This page records a search among 9 crystals of space group P31m that contain carbon for a shear modulus of 89 GPa (tolerance 2 GPa). Calculations were done one by one with SevenNet-l3i5 in SevenNet 0.13.0. I collected the formation energy of the candidates from earlier calculations in this table:

| candidate | formation energy (eV/atom) |
|---|---|
| Si6SnC5 | 0.274 |
| TaNb2Si9C12 | -0.109 |
| Si5SnC6 | -0.049 |
| Ta2NbSi9C12 | -0.121 |
| Zr3HfNb2C3N3 | -1.132 |
| SiSn5C6 | 0.621 |
| Zr3Hf2NbC3N3 | -1.201 |
| ZrTa2Si9C12 | -0.133 |
| Zr2TaSi9C12 | -0.114 |

Among crystals of space group P31m that contain carbon, a higher formation energy has mostly gone with a lower shear modulus in earlier results, so I let that guide which candidate to try.

The search starts at Zr2TaSi9C12, whose shear modulus is 77 GPa.

Below the target, so I went to a lower formation energy. ZrTa2Si9C12 (-0.133 eV/atom) gives 89 GPa.

This is the crystal I was looking for, so the search ends here.